This search asks which biaxial strain in the (001) plane gives CoPtIrRuSi8 (Pmm2) a strain normal to the plane of 3.22 %, within 0.30 %. The calculations are done with PET-OMat-S in UPET 0.3.1. Runs can be done at -2.4, -1.2, +1.2 and +2.4 %, but not at any setting in between or beyond.

Our starting point is +2.4 %, which gives -3.63 %. The value we have is too low, and we know that a crystal that is stretched in a plane usually gets thinner across it. That points us to -1.2 %. This run gives 1.50 %. From a straight line through the two latest results, the target should be reached at about -2.4 %. Running at -2.4 %, the nearest option, gives 3.07 %. With 3.07 % at -2.4 %, the target of 3.22 % is met after three runs.

For reference, here are all the runs in the order they were carried out.

| strain (%) | normal strain (%) |
|---|---|
| 2.4 | -3.63 |
| -1.2 | 1.50 |
| -2.4 | 3.07 |